Aim: find the biaxial strain in the (010) plane at which CoNi3Si4 (Pm) has a mean nearest-neighbour distance of 2.259 Å, within 0.001 Å, using PET-OMAD-S in UPET. Settings are limited to 0, +1.5, +3 and +4.5 %.

The search starts at 0 %, which gives 2.256 Å.

Because stretching a crystal usually moves its atoms apart, a value that is too low points to +1.5 % as the next setting. It gives 2.259 Å. The result is within tolerance, which ends the search after two runs.